The task is to find the thickness of a film with (10-10) faces that brings the work function of RuMoP (P-62m) to 4.226 eV, within 0.005 eV, using r2SCAN+rVV10 in VASP. These calculations start from structures relaxed earlier with another method, namely PBE. The runs available to us cover 5.2, 10.5, 15.7 and 21 Å, and nothing in between.

At 15.7 Å, the first calculation comes out at 4.130 eV. Too low, then. With a single point there's no telling which direction helps, so we try 10.5 Å and get 4.142 eV. Still short of the target after that step, so the next run goes further, to 5.2 Å. It gives 4.224 eV. Close enough to 4.226 eV, and the search ends after three runs.

All the runs just described are collected below, in the order they were carried out.

<table>
<tr><th>thickness (Å)</th><th>work function (eV)</th></tr>
<tr><td>15.7</td><td>4.130</td></tr>
<tr><td>10.5</td><td>4.142</td></tr>
<tr><td>5.2</td><td>4.224</td></tr>
</table>